# Selecting from crystals of two elements by band gap

The task: find which of 9 crystals of two elements reaches a band gap of 3.8 eV, within 0.2 eV, calculating one candidate at a time with PBE0 in VASP. The crystal structures come from an earlier relaxation with PBE+D3(BJ). Each candidate comes with a known mean atomic mass, listed below.

| candidate | structure | mean atomic mass (u) |
|---|---|---|
| TiCl4 | P2/c | 38 |
| HgF2 | rutile | 80 |
| InTe | P-6m2 | 121 |
| AsF5 | I4/m | 28 |
| WSe2 | P6_3/mmc | 114 |
| In2S3 | P-3m1 | 65 |
| ZrCl4 | P2/c | 47 |
| HgO | Pnma | 108 |
| Sb2S3 | P-3m1 | 68 |

The choice is guided by earlier results for crystals of two elements: where the mean atomic mass is higher, values of band gap are mostly lower.

For WSe2, the first candidate, the band gap is 2.0 eV.

That is too low, so a crystal with a lower mean atomic mass comes next: HgF2, with 80 u. It gives 3.7 eV.

This crystal is the one looked for, found after two runs.